**Crystals of space group R-3m that contain nitrogen with a given band gap**

For 15 crystals of space group R-3m that contain nitrogen, the question is which one has a band gap of 0.663 eV within 0.090 eV. Runs use PBE with GPAW 26.7.0, one crystal at a time. The table lists the mean nearest-neighbour distance of every candidate, taken from earlier calculations.

```json
[
  {"candidate": "Sn2NCl", "mean nearest-neighbour distance (Å)": 2.66},
  {"candidate": "Ge3Sn3N8", "mean nearest-neighbour distance (Å)": 2.06},
  {"candidate": "CaCN2", "mean nearest-neighbour distance (Å)": 1.55},
  {"candidate": "Zr2PN", "mean nearest-neighbour distance (Å)": 2.40},
  {"candidate": "Hf5SiN8", "mean nearest-neighbour distance (Å)": 2.05},
  {"candidate": "Ba2NCl", "mean nearest-neighbour distance (Å)": 2.95},
  {"candidate": "Pb2BrN", "mean nearest-neighbour distance (Å)": 2.78},
  {"candidate": "Ti2CN", "mean nearest-neighbour distance (Å)": 2.14},
  {"candidate": "InAlN2", "mean nearest-neighbour distance (Å)": 2.16},
  {"candidate": "SiGe3Sn2N8", "mean nearest-neighbour distance (Å)": 1.99},
  {"candidate": "NaTaN2", "mean nearest-neighbour distance (Å)": 2.22},
  {"candidate": "ZnSiN2", "mean nearest-neighbour distance (Å)": 2.00},
  {"candidate": "ScInN2", "mean nearest-neighbour distance (Å)": 2.28},
  {"candidate": "ZrMoN2", "mean nearest-neighbour distance (Å)": 2.22},
  {"candidate": "ZnGeN2", "mean nearest-neighbour distance (Å)": 2.10}
]
```

In earlier results for crystals of space group R-3m that contain nitrogen, those whose mean nearest-neighbour distance is larger mostly have a smaller band gap. The selection follows this rule, restricted to crystals of space group R-3m that contain nitrogen.

1. The first candidate is CaCN2, with a band gap of 3.605 eV.
2. Too high: the search moves to a larger mean nearest-neighbour distance, choosing Sn2NCl (2.66 Å). The result is 0.000 eV.
3. The last two results, joined by a straight line, point to a mean nearest-neighbour distance of about 2.46 Å. Of the remaining crystals, Zr2PN (2.40 Å) is nearest, with 0.000 eV.
4. The next candidate, Ti2CN, has a smaller mean nearest-neighbour distance of 2.14 Å and gives 0.000 eV.
5. Too low: the search moves to a smaller mean nearest-neighbour distance, choosing SiGe3Sn2N8 (1.99 Å). The result is 1.538 eV.
6. The result exceeds the target. Next is ZnGeN2, whose mean nearest-neighbour distance is larger at 2.10 Å, and it gives 0.691 eV.

This crystal is the one sought, and the search ends after six runs.